Finding the biaxial strain in the (001) plane at which ZnGa2CdCu2S6 (P1) reaches a given mean nearest-neighbour distance

We wish to determine the biaxial strain in the (001) plane for which ZnGa2CdCu2S6 (P1) has a mean nearest-neighbour distance of 2.3145 Å, allowing a tolerance of 0.0020 Å. Each trial is a calculation with HSE06, carried out in the unnamed plane-wave code. Only the settings -2.4, -1.2, 0, +1.2 and +2.4 % may be used for runs. Intermediate values are not accessible.

Starting at 0 %, we obtain 2.3045 Å. Because stretching a crystal usually moves its atoms apart, a result that is too low tells us on which side of the current setting to look. The next run uses +2.4 % and yields 2.3259 Å.

Drawing a straight line through the two most recent points, we expect the target at roughly +1.1 %. The closest setting we can use is +1.2 %. It gives 2.3151 Å. The target of 2.3145 Å is reached at +1.2 %, where the value is 2.3151 Å. The search took three runs in total.